**Matching a wanted formation energy within crystals that contain selenium**

The task: find, among 15 crystals that contain selenium, a crystal whose formation energy is -0.3715 eV/atom within 0.0300 eV/atom. We run PBE in Quantum ESPRESSO, one candidate at a time.

This table gives the known mean atomic mass for every candidate.

```
candidate	structure	mean atomic mass (u)
Cd5TeSe2S2	I-4m2	91
GePbSeS	P4/mmm	98
LaFeSe3	R3m	86
FeCo2Se4	C2/m	70
CdHg5Se6	Pm	132
GeSb2Te3Se	Imm2	111
Cd5Te3Se2	I-4m2	110
Sb2Te2Se	Cm	116
Sn3TeSe2	Immm	107
MgAlGaSe4	R3m	62
Cd5Hg3Se4S4	R3m	100
Sn4Te2SeS	C2/m	105
InAuTeSe	P3m1	130
TiSe	Pnma	63
HgSn2Se3	P-3m1	112
```

We can use what is known for crystals that contain selenium. In earlier results, those with a higher mean atomic mass mostly had a higher formation energy, so that is how we pick. We start with CdHg5Se6: -0.2645 eV/atom. That is too high, so the next pick has a lower mean atomic mass: InAuTeSe, at 130 u. It gives -0.2046 eV/atom. The result for InAuTeSe moved away from the target, against the rule of thumb, so mean atomic mass is not all that counts. We continue. Since that is too high, we choose Sb2Te2Se, with a lower mean atomic mass of 116 u, and obtain -0.1635 eV/atom. Against the rule of thumb, Sb2Te2Se landed further from the target. The mean atomic mass clearly is not the whole story, so we keep going. Since that is too high, we choose Cd5Hg3Se4S4, with a lower mean atomic mass of 100 u, and obtain -0.4488 eV/atom. Drawing a line through the last two points, the target sits near a mean atomic mass of 104 u. Sn4Te2SeS comes closest with 105 u and gives -0.3418 eV/atom. That matches the target -0.3715 eV/atom within the tolerance, so this is the crystal we wanted.